I want the volume per atom of SiO2 (P3_121) to come to 13.14 Å³, within 0.05 Å³, and I search for the biaxial strain in the (0001) plane that achieves this with PET-OMAD-S calculations in UPET 0.3.1. You can choose among -2.4, -1.2, 0, +1.2 and +2.4 %, since these are the settings at which runs can be done.

I begin with 0 %, which yields 12.89 Å³. With the value too low, I look at what we know: stretching a crystal usually gives it more volume. This points me to +2.4 %, and that run gives 13.44 Å³. According to a linear estimate from the last two runs, about +1.1 % should hit the target. The nearest available choice is +1.2 %. It yields 13.16 Å³. The result lies within the tolerance, so I am done after three runs.